Target: a band gap of 6.919 eV for SiP2O7 (P6_3/m), within 0.020 eV. Variable: biaxial strain in the (0001) plane. Method: r2SCAN in VASP 6.6.1. Structures: relaxed first with PBEsol, a separate method. The set of possible settings is fixed. It consists of -1.5, 0, +1.5 and +3 %.

The first run is at 0 %. It gives 6.821 eV. The result is below the target. To find the direction, a second run is made at +3 %. Result: 6.540 eV.

A straight line through the last two runs reaches the target at about −1.0 %. The nearest available setting is −1.5 %. It gives 6.925 eV. This lies within the tolerance. The search ends.